At what thickness of a film with (100) faces does AlGaO3 (C2/m) reach a band gap of 2.66 eV, to within 0.02 eV? Calculations with PBE in Quantum ESPRESSO can settle this. The settings available are 5.2, 10.4, 15.7 and 20.9 Å. No other values can be run.

The first run, at 20.9 Å, gives 2.73 eV. Too high on the first try, and that try was already at one end of the range. So the remaining candidates all lie on one side, and the next run uses 15.7 Å, giving 2.67 eV. That meets the target within the tolerance, and the search ends here.